## Locating a required formation energy among crystals that contain aluminium

The question is which of 12 crystals that contain aluminium has a formation energy of −0.66 eV/atom, within 0.05 eV/atom. The formation energy is calculated for one candidate at a time with PBEsol in VASP. The volume per atom of each candidate is known from earlier calculations and is listed below.

| candidate | structure | volume per atom (Å³) |
|---|---|---|
| TaAl2Co | I4/mmm | 14.3 |
| AlGaIn2Sb4 | R3m | 31.8 |
| AlNi | P2_13 | 12.0 |
| Al7GaN8 | P4/mmm | 8.4 |
| Al2Cu3 | R-3m | 13.1 |
| Al8Cu3Ru | C2 | 14.7 |
| Al2Ga3Sb2As3 | R3m | 25.2 |
| CdAl2O4 | R3m | 10.9 |
| Zn3Al6In | P1 | 16.7 |
| Zn2Al2Pd5Pt7 | I-42m | 14.4 |
| Al4Pt | I4/mmm | 15.5 |
| TiAl3Ni3W | R3m | 13.1 |

Earlier results for crystals that contain aluminium show that those with a larger volume per atom mostly have a higher formation energy. This guides the choice of candidates.

The first crystal taken up is Zn3Al6In, and its formation energy is found to be 0.07 eV/atom. Since the value exceeds the target, the next candidate should have a smaller volume per atom. The calculation for CdAl2O4, whose volume per atom is 10.9 Å³, gives −2.48 eV/atom. A straight line through the last two results puts the target at a volume per atom of about 15.0 Å³. Of the remaining candidates, Al8Cu3Ru comes closest (14.7 Å³), and it gives −0.24 eV/atom. From the last two results, a straight line gives a volume per atom of about 14.0 Å³ as the estimate for the target. The candidate closest to it among those remaining is TaAl2Co (14.3 Å³), for which the calculation gives −0.08 eV/atom. Contrary to the rule of thumb, the calculation for TaAl2Co moved the result away from the target. The volume per atom is thus not all that matters, and further candidates are examined. As the value is too high, a candidate with a smaller volume per atom is selected, namely AlNi, with 12.0 Å³. Its result is −0.65 eV/atom. With this result inside the tolerance, the search identifies this crystal as the one sought.